We go through 16 crystals that contain hafnium one at a time, computing the maximum zone-centre phonon frequency without LO shift with MACE-MPA-0 in MACE 0.3.16, until one lands within 20 cm⁻¹ of 136 cm⁻¹.

For guidance we list the known mean atomic mass of each candidate:

| candidate | mean atomic mass (u) |
|---|---|
| HfAlWC (R3m) | 100.3 |
| Ba4Hf5PbO15 (P4/mmm) | 75.6 |
| Zr2HfTiN4 (P4mm) | 58.1 |
| HfO (rock salt) | 97.2 |
| HfWO5 (Amm2) | 63.2 |
| HfPtSe2S2 (Imm2) | 99.3 |
| HfNbV2O8 (C2/m) | 41.8 |
| ZrHfGe2O8 (P-4m2) | 45.2 |
| Hf3SnS8 (P2) | 75.9 |
| HfPt2Sn (Heusler) | 171.8 |
| Zr3HfO8 (P2) | 48.3 |
| Hf5CO4 (R-3m) | 96.8 |
| HfTaSi2Ge2 (C2) | 93.5 |
| HfTi2NbSi4 (Pmmm) | 59.9 |
| HfSn2Pb3O9 (Cmmm) | 78.8 |
| MgHfSi2O7 (C2) | 33.7 |

The choice follows a trend from earlier results: in crystals that contain hafnium, the mean atomic mass and maximum zone-centre phonon frequency without LO shift mostly move in opposite directions, so a higher mean atomic mass points to a lower maximum zone-centre phonon frequency without LO shift. Starting candidate HfO. Result: 332 cm⁻¹. The result lies above the target. Next is HfAlWC, whose mean atomic mass is higher (100.3 u), and it yields 499 cm⁻¹. This does not fit the rule of thumb: HfAlWC lands further from the target. Other things besides the mean atomic mass matter, so we keep searching. Since the value is too high, we try HfPt2Sn, which has a higher mean atomic mass (171.8 u). Result: 143 cm⁻¹. That settles it. This crystal is the one sought, found after three runs.